### Matching a wanted longitudinal speed of sound within crystals of four elements

I wanted to find, among 11 crystals of four elements, one with a longitudinal speed of sound of 6.4 km/s give or take 0.2 km/s. Each candidate was calculated in turn with PET-OMat-S in UPET 0.3.1. Here is the volume per atom for each candidate, taken from earlier calculations:

```
candidate     structure  volume per atom (Å³)
Zn2CdNiO4          Amm2                13.977
Ti3Nb2VN6          Amm2                 9.898
TiTa2Nb2N5        P-6m2                10.801
NbCu3Se3S           R3m                22.545
LaCeAl2Si2         Imm2                22.202
TiAlGa2P4            Pm                21.379
MgCdCuO3           Cmcm                12.659
Ge4SnSe3S2         R-3m                22.582
Mg2HgTe2S          P3m1                31.209
Al4In4Sb5As3       P3m1                30.692
Nb4CrCN4            R3m                10.711
```

For crystals of four elements, earlier results show that those with a larger volume per atom mostly have a lower longitudinal speed of sound, so I used that to guide the choice.

First I calculated Zn2CdNiO4 and got 4.9 km/s. To bring the value up, Ti3Nb2VN6 is chosen for its smaller volume per atom (9.898 Å³). Result: 8.5 km/s. A linear estimate from the last two results gives a volume per atom of roughly 12.277 Å³, so I went with MgCdCuO3 (12.659 Å³), the closest left, and got 5.3 km/s. Linearly, the last two results point to a volume per atom of about 11.710 Å³. The nearest remaining crystal is TiTa2Nb2N5 with 10.801 Å³. It comes out at 7.6 km/s. After four runs, I have to stop here without a match. Going by the results so far and the rule I used to choose candidates, the crystal I'm after should have a volume per atom between 10.801 Å³ and 12.659 Å³, but none of the candidates I haven't tried yet falls in that range. The closest I got was 5.3 km/s for MgCdCuO3.